## Matching a required maximum gap near the Fermi level within point defects in crystals that contain tin

Among 11 point defects in crystals that contain tin, one with a maximum gap near the Fermi level of 2.78 eV, within 0.09 eV, is sought. Calculations use r2SCAN in VASP, one candidate per run.

Distance to the site's neighbours for each candidate, from earlier calculations:

```json
[
  {"candidate": "SiGe2Sn3N8", "crystal structure": "Pm", "defect": "16.7% V", "mean distance to neighbours (Å)": 1.87},
  {"candidate": "CdSnP2", "crystal structure": "I-42d", "defect": "Sb-doped, cell of 32 atoms", "mean distance to neighbours (Å)": 2.60},
  {"candidate": "Sn4Se5S3", "crystal structure": "Cm", "defect": "N-doped, cell of 24 atoms", "mean distance to neighbours (Å)": 2.15},
  {"candidate": "SnSbPS6", "crystal structure": "R3", "defect": "Pb-doped, cell of 36 atoms", "mean distance to neighbours (Å)": 2.88},
  {"candidate": "Ba2TiSnO6", "crystal structure": "Fm-3m", "defect": "Pb-doped, cell of 40 atoms", "mean distance to neighbours (Å)": 2.15},
  {"candidate": "TiSnPb2O6", "crystal structure": "R3m", "defect": "In-doped, cell of 30 atoms", "mean distance to neighbours (Å)": 2.27},
  {"candidate": "HfSn3O8", "crystal structure": "Pmmm", "defect": "V-doped, cell of 24 atoms", "mean distance to neighbours (Å)": 1.97},
  {"candidate": "Sn2SeS3", "crystal structure": "Imm2", "defect": "Cl-doped, cell of 24 atoms", "mean distance to neighbours (Å)": 2.79},
  {"candidate": "GeSnBi4Se8", "crystal structure": "–", "defect": "12.5% Pb, sheet", "mean distance to neighbours (Å)": 3.06},
  {"candidate": "Si3Sn", "crystal structure": "R3m", "defect": "14.3% As", "mean distance to neighbours (Å)": 2.43},
  {"candidate": "Si3SnO8", "crystal structure": "Cmmm", "defect": "Ge-doped, cell of 24 atoms", "mean distance to neighbours (Å)": 1.89}
]
```

Earlier results for point defects in crystals that contain tin show that a larger distance to the site's neighbours mostly goes with a smaller maximum gap near the Fermi level. This guides the choice among point defects in crystals that contain tin.

The first candidate is Ge-doped Si3SnO8, with a maximum gap near the Fermi level of 3.79 eV.

The last value is too high. Moving to a larger distance to the site's neighbours, the next candidate is In-doped TiSnPb2O6, with 2.27 Å. It gives 0.52 eV.

A straight line through the last two results places the target at a distance to the site's neighbours of about 2.01 Å. Of the remaining candidates, V-doped HfSn3O8 is nearest, at 1.97 Å, and gives 0.83 eV.

The distance to the site's neighbours window set by the results and the search rule, 1.89 Å to 1.97 Å, contains no untried candidate, so the search ends without a match. The closest result was for Ge-doped Si3SnO8, which gave 3.79 eV.